# Crystals that contain niobium: selection by longitudinal speed of sound

One of 14 crystals that contain niobium is to be found whose longitudinal speed of sound is 5.75 km/s, to within 0.10 km/s. PET-OMAD-S calculations in UPET treat one candidate at a time. The mean nearest-neighbour distance of each candidate is known from earlier calculations and listed below.

| candidate | structure | mean nearest-neighbour distance (Å) |
|---|---|---|
| NbNi3 | I4/mmm | 2.5411 |
| TaNb3C2N2 | I4/mmm | 2.1983 |
| Nb2SiAs | P6_3/mmc | 2.5360 |
| NbRhPb | half-Heusler | 2.6904 |
| Ti3NbSi2Ge2 | Pmmm | 2.5976 |
| NbIr6Mo | P-6m2 | 2.7052 |
| HfNb2N3 | P4/mmm | 2.1684 |
| NbW2CN2 | P-6m2 | 2.1845 |
| Ti2NbAl5 | P4/mmm | 2.7659 |
| Ta5NbRu6 | C2/m | 2.6874 |
| NbRhGe | half-Heusler | 2.5570 |
| TiNbC2 | P4/mmm | 2.1851 |
| ZrNbN2 | C2/m | 2.2109 |
| Zr3Nb3CN5 | Cm | 2.1894 |

In earlier results for crystals that contain niobium, mean nearest-neighbour distances and longitudinal speeds of sound mostly move in opposite directions. A larger mean nearest-neighbour distance thus suggests a lower longitudinal speed of sound. NbIr6Mo is calculated first and gives 5.46 km/s. Too low, so next a crystal with a smaller mean nearest-neighbour distance: Ta5NbRu6, at 2.6874 Å. It gives 4.91 km/s. Here the rule of thumb fails: Ta5NbRu6 moved the result away from the target. Mean nearest-neighbour distance is not the whole story. The search goes on. To raise the result, the next crystal has a smaller mean nearest-neighbour distance: Nb2SiAs, 2.5360 Å, giving 5.93 km/s. Linear estimate from the last two results: mean nearest-neighbour distance about 2.5627 Å. The nearest remaining candidate, NbRhGe at 2.5570 Å, gives 5.81 km/s. With this result the target 5.75 km/s is met, and this crystal is the answer.